Using VASP with PBEsol, I determine which of 13 crystals that contain caesium has a transverse speed of sound of 1.5 km/s, to within 0.1 km/s, by calculating one candidate after another. The mean atomic mass is already known for each candidate:

```
candidate                   mean atomic mass (u)
Cs2NaYBr6 (Fm-3m)                           85.7
Cs2CdPbBr6 (Fm-3m)                         106.5
CsRb3H4 (Pm-3m)                             49.2
Cs2CdPbCl6 (Fm-3m)                          79.8
CsGeCl3 (cubic perovskite)                  62.4
CsLaS2 (R-3m)                               84.0
Cs2ZnS2O6 (R-3m)                            44.7
CsRbICl (P4mm)                              95.2
Cs2CuAuO2 (C2/m)                            93.1
CsLuS2 (R-3m)                               93.0
Cs2CdPbI6 (Fm-3m)                          134.7
Cs2Pt3S4 (Fmmm)                            108.8
CsLi3F4 (Pm-3m)                             28.7
```

Among crystals that contain caesium, a higher mean atomic mass has mostly gone with a lower transverse speed of sound in earlier results. I let this guide my choice.

I begin with CsRbICl and obtain a transverse speed of sound of 1.2 km/s. Since the result falls short of the target, I choose Cs2CdPbCl6, with a lower mean atomic mass of 79.8 u. It yields 1.7 km/s. The linear estimate points to a mean atomic mass of about 86.0 u. I take Cs2NaYBr6, whose mean atomic mass of 85.7 u is nearest among the remaining ones, and get 1.5 km/s. This is the crystal sought. The search is complete.